# Finding the pressure that gives AlB3N4 (Pmm2) the wanted lattice parameter a

The question here is at which pressure the lattice parameter a of AlB3N4 (Pmm2) reaches 2.6267 Å, within 0.0010 Å. We answer it with PET-OMAD-S+D3(BJ) calculations in UPET. Only a fixed set of settings is available for runs, namely 0, 2, 4 and 8 GPa.

The first run, at 0 GPa, gives 2.6321 Å. Running 4 GPa next gives 2.6205 Å. The choice of side comes from the fact that pressure usually shortens the lattice parameters, and the value before it was too high.

From a straight line through the last two points, the target should be at roughly 1.9 GPa. At 2 GPa, the nearest setting, we get 2.6262 Å. That lands within the tolerance, so we are done after three runs.